# Memo: effective hole mass requirement and candidate selection among crystals of four elements

Question: which of 13 crystals of four elements has an effective hole mass of 1.229 mₑ, within 0.070 mₑ? The effective hole mass is calculated for one candidate at a time with PBEsol in the unnamed plane-wave code.

The table below lists the band gap of each candidate, taken from earlier calculations.

<table>
<tr><th>candidate</th><th>band gap (eV)</th></tr>
<tr><td>LiAl2AgS4 (I-4)</td><td>2.68</td></tr>
<tr><td>Zn2AlAgS4 (I-42m)</td><td>1.82</td></tr>
<tr><td>ZnCd2HgS4 (Cm)</td><td>0.34</td></tr>
<tr><td>BaHfAl2O6 (P4/mmm)</td><td>2.08</td></tr>
<tr><td>RbPbI2Br (P4/mmm)</td><td>1.18</td></tr>
<tr><td>MgCdSn2P4 (I-4)</td><td>0.85</td></tr>
<tr><td>Zn3HgTe3S (Pmm2)</td><td>0.50</td></tr>
<tr><td>HfSi4CN8 (Pm)</td><td>1.68</td></tr>
<tr><td>HfTiZn2O6 (R3)</td><td>3.07</td></tr>
<tr><td>Sr3LiAsO6 (R-3c)</td><td>3.05</td></tr>
<tr><td>Al2GaAsP2 (Cm)</td><td>1.33</td></tr>
<tr><td>KLuMgH6 (P3m1)</td><td>1.23</td></tr>
<tr><td>SrAl2SnO6 (I-42m)</td><td>0.94</td></tr>
</table>

Within crystals of four elements, the band gap and the effective hole mass have tended to rise together: those with a larger band gap mostly have a larger effective hole mass. This informs the choice.

Run 1: HfTiZn2O6, with 2.164 mₑ. Next, BaHfAl2O6, picked for its smaller band gap of 2.08 eV because the last value was too high. It returns 1.952 mₑ. With the result too high, the search moves to KLuMgH6, whose band gap is 1.23 eV, a smaller value. It yields 0.336 mₑ. On a linear estimate, the target corresponds to a band gap of about 1.70 eV. Running HfSi4CN8, the closest remaining candidate at 1.68 eV, gives 1.192 mₑ. The crystal meets the requirement, so no further candidates are checked. Total: four runs.